### Setting the strain normal to the plane of Al2RuMo5 (P-4m2) by varying the biaxial strain in the (110) plane

The task is to find the biaxial strain in the (110) plane at which Al2RuMo5 (P-4m2) has a strain normal to the plane of -1.235 %, to within 0.100 %. Each run uses PBEsol in VASP. Runs can only be done at -1.6, -0.8, +0.8 and +1.6 %. Nothing in between is available.

A first run at -1.6 % gives a value of 1.329 %. So far the result is too high. It is known that a crystal that is stretched in a plane usually gets thinner across it. This points to +0.8 % as the next setting, and it gives -0.626 %.

A straight line through the last two runs reaches the target at about +1.55 %. The nearest available setting is +1.6 %, which gives -1.228 %. The target of -1.235 % is met within the tolerance, and the search finishes after three runs.